We look for the strain along [0001] under uniaxial stress that brings the maximum zone-centre phonon frequency without LO shift of BaTiO3 (R3m) to 518.7 cm⁻¹, with a tolerance of 2.0 cm⁻¹. The calculations use PBE as implemented in VASP 6.6.1. The choice is restricted to the settings -2, -1, 0, +1 and +2 %, since runs are possible at these values only.

Our first run is at 0 % and gives 540.4 cm⁻¹. The value is above the target. One run alone cannot tell us the direction, so we try +1 % next and obtain 552.2 cm⁻¹.

A linear estimate through the two most recent results points to about -1.8 %. At -2 %, the nearest setting available, we get 517.5 cm⁻¹. This meets the tolerance, and the search ends here, having taken three runs in total.

For reference, every run described above is collected in the following table, in the order it was carried out.

```
strain (%)  max. phonon at Γ, no LO shift (cm⁻¹)
0                                          540.4
1                                          552.2
-2                                         517.5
```